**Matching a target band gap within crystals that contain gallium**

Which of these 11 crystals that contain gallium has a band gap of 0.78 eV, within 0.07 eV? I answered this with r2SCAN+D3(BJ) calculations in GPAW, one candidate after another. Before these calculations I relaxed the structures with PBE.

For each candidate the table gives the known mean atomic mass.

```
candidate     structure  mean atomic mass (u)
Al2GaSb2As         Imm2                  73.7
AlGa3In4N8           Pm                  50.5
GaP                R-3m                  50.3
LaGa2            P6/mmm                  92.8
GaP3O9               Cc                  23.6
Ga2AgAu         Heusler                 111.1
Ga2AsP             P3m1                  61.3
AlGa3As2P2         Fmm2                  56.0
AlGaIn4As2P4         Cm                  69.1
Ga4SbAs2P          Amm2                  72.7
GaAl3As4          P-4m2                  56.3
```

Earlier results for crystals that contain gallium show that those with a higher mean atomic mass mostly have a smaller band gap. I use this to guide the choice. The first run, on GaP3O9, gives 5.55 eV. Too high, so I move to a higher mean atomic mass and pick LaGa2 (92.8 u). The result is 0.00 eV. Going by a straight line through the last two results, the target lies near a mean atomic mass of 83.1 u. The closest remaining candidate is Al2GaSb2As, at 73.7 u, which gives 0.80 eV. This crystal meets the target within the tolerance, and I stopped after three runs.